The task is to determine at which strain along [11-20] under uniaxial stress the band gap of YHSe (P-6m2) comes to 2.26 eV within 0.01 eV. Each run is a G0W0@PBE calculation in VASP 6.6.1. Before these calculations, the structures were relaxed with PBEsol, a different method. In this exercise the calculations can be carried out only at the settings -2.4, -1.2, 0, +1.2 and +2.4 %, so the answer must be chosen from among these values.

Our first run is made at 0 %, and it gives 2.39 eV.
The value is above the target. Since one run alone does not show the direction, we try −1.2 % next and obtain 2.45 eV.
Drawing a straight line through the last two results, we expect the target near +2.6 %. We therefore run at +2.4 %, the closest setting available, and obtain 2.26 eV.
That is close enough to 2.26 eV to meet the tolerance, and the search is therefore finished.